# Screening crystals of space group Amm2 by maximum lasting d-shell moment

Among 11 crystals of space group Amm2, we seek one with a maximum lasting d-shell moment of 0.39 μB, allowing a deviation of 0.02 μB. Each candidate is calculated separately with PBEsol+DMFT, using w2dynamics. The crystal structures used here had already been relaxed with r2SCAN before these calculations were run. The DMFT results are for the paramagnetic state at 600 K. The table below shows the maximum instantaneous d-shell moment of every candidate, as known from earlier calculations.

```
candidate   max. instantaneous moment of a d shell (μB)
MnAl2Re3                                            2.0
Ta2VN3                                              1.7
TaMoSi2Ge2                                          1.7
V3Rh5                                               2.0
Zr2TiTaN2                                           1.5
ZrTiSi4                                             1.6
TaVB2                                               1.8
NbW2CN2                                             1.6
Cu3SbS4                                             0.4
Mo2SiGe3                                            1.7
VWSi2Ge2                                            1.8
```

Earlier results for crystals of space group Amm2 show that those with a larger maximum instantaneous d-shell moment mostly have a larger maximum lasting d-shell moment, and this guided the choice of candidates.

1. Calculating ZrTiSi4 first yields a maximum lasting d-shell moment of 0.08 μB.
2. That result is too low, so the next candidate is a crystal with a larger maximum instantaneous d-shell moment: MnAl2Re3, whose maximum instantaneous d-shell moment is 2.0 μB. It gives 0.39 μB.

With 0.39 μB, MnAl2Re3 meets the target of 0.39 μB after two runs.